At what biaxial strain in the (001) plane does the in-plane stress of CaCu2O3 (Pmmn) reach −1.02 GPa, to within 0.20 GPa? Calculations with r2SCAN in the unnamed code answer the question. Any answer has to come from a short list, since runs are available at -1, -0.5, +0.5 and +1 % and nowhere in between.

The first run, at +1 %, gives 1.95 GPa. So far the value is too high. Since more stretching needs more tensile stress, the next setting to try is +0.5 %, which gives 0.97 GPa. Drawing a straight line through the two most recent results puts the target near −0.52 %. We run at −0.5 %, the closest setting on offer, and get −0.98 GPa. That is within the tolerance, so the search stops here.